Question: which of 11 crystals that contain hafnium has a maximum zone-centre phonon frequency without LO shift of 575 cm⁻¹, within 20 cm⁻¹? The maximum zone-centre phonon frequency without LO shift is calculated for one candidate at a time with PET-OMAD-S in UPET 0.3.1.

Below are the candidates with their mean nearest-neighbour distance, obtained in earlier calculations.

```
candidate   structure  mean nearest-neighbour distance (Å)
HfTi2VSi4        Pmm2                               2.5595
HfNb4N5          I4/m                               2.1684
HfO2         P4_2/nmc                               2.0512
HfWO5          Pmc2_1                               1.8455
MgHfBi2          R-3m                               2.9800
Zr2HfN3         P-3m1                               2.2524
Hf5CN4           R-3m                               2.2474
Hf2TiC3         P-3m1                               2.2432
Hf2CN          P4/mmm                               2.2753
HfCuAgHgS4        I-4                               2.3502
HfSi5N8           I-4                               1.7581
```

Guided by earlier results for crystals that contain hafnium, where a larger mean nearest-neighbour distance mostly came with a lower maximum zone-centre phonon frequency without LO shift, the search picks candidates accordingly. Starting with MgHfBi2 gives a maximum zone-centre phonon frequency without LO shift of 175 cm⁻¹. Since the result falls short, HfCuAgHgS4 is chosen for its smaller mean nearest-neighbour distance of 2.3502 Å. Result: 368 cm⁻¹. Next, HfO2, picked for its smaller mean nearest-neighbour distance of 2.0512 Å because the last value was too low. It returns 654 cm⁻¹. From the last two results, a linear estimate calls for a mean nearest-neighbour distance of roughly 2.1338 Å. Next is HfNb4N5, with 2.1684 Å, returning 626 cm⁻¹. Drawing a straight line through the last two points places the target near a mean nearest-neighbour distance of 2.3819 Å. Hf2CN (2.2753 Å) is nearest among those left and gives 564 cm⁻¹. Since this crystal fits, the search stops after five runs.